**Dependence of the density of ZrTiN2 (C2/m) on strain along [001] under uniaxial stress**

For ZrTiN2 (C2/m), we seek the strain along [001] under uniaxial stress giving a density of 6.41 g/cm³, with a tolerance of 0.01 g/cm³, from PET-MAD-S 1.6 calculations carried out in UPET 0.3.1. Calculations are available only at -4.5, -3, -1.5 and 0 %.

Starting at −3 %, we obtain 6.47 g/cm³. It is known that stretching a crystal usually lowers its density. As the result was too high, the search moved to −1.5 % and obtained 6.42 g/cm³. This result lies within the tolerance, which ends the search after two runs.